### Search over biaxial strain in the (001) plane for a target maximum zone-centre phonon frequency without LO shift of Sr2MgWO6 (I4/m)

The target was a maximum zone-centre phonon frequency without LO shift of 848 cm⁻¹, within 1 cm⁻¹, for Sr2MgWO6 (I4/m), to be reached by choosing the biaxial strain in the (001) plane. The calculations were done with r2SCAN in the unnamed plane-wave code. Only -1, 0, +1 and +2 % were available as settings for the runs.

At +2 %, the first result was 844 cm⁻¹. Starting from an extreme setting gave a value that was too low. With every remaining setting on one side, 0 % was tried next, and the result was 853 cm⁻¹.

A linear estimate from the last two runs put the target at about +1.1 %, so the next run was at +1 %, the closest setting available. It gave 847 cm⁻¹. The result matched the target of 848 cm⁻¹ within the tolerance, and no further runs were made.